Among 10 crystals that contain titanium, one with a density of 8.9 g/cm³, within 0.2 g/cm³, is wanted. Calculations with SevenNet-l3i5 in SevenNet treat one candidate at a time.

The following table gives the known mean atomic mass of each candidate.

```
candidate   structure  mean atomic mass (u)
HfTi2CN2         P3m1                 52.37
HfTiPb2O6        P4mm                 73.68
NaLaTiSnO6       P4mm                 42.45
Hf3TiO8         I-42m                 59.28
HfTiGaCuO6         R3                 45.56
Ti3WC4           R-3m                 46.94
HfTiNbVSi8       Amm2                 49.57
TiTaRu2       Heusler                107.74
TiAlPtRu         P4mm                 92.75
Mg2TiO4         I-42d                 22.92
```

For crystals that contain titanium, previous results link the two properties. A higher mean atomic mass usually comes with a higher density. This guides the choice.

A first calculation for Mg2TiO4 gives a density of 2.9 g/cm³. The value lies below the target. A higher mean atomic mass is called for, and HfTiPb2O6, at 73.68 u, gives 8.8 g/cm³. The tolerance is satisfied. The search ends with this crystal.